We look for the share of N replaced by P that brings the density of Al2In3AsN4 (R3m) to 4.8 g/cm³ (tolerance 0.1 g/cm³), calculating with PET-OMAD-S in UPET 0.3.1. The calculations can be run at 0, 50, 87.5 and 100 % and at no other settings.

The search begins at 87.5 %, with a result of 4.3 g/cm³. Too low, but one run alone gives no direction. A second run at 50 % gives 4.8 g/cm³. That is close enough to the target of 4.8 g/cm³, and no further runs are needed.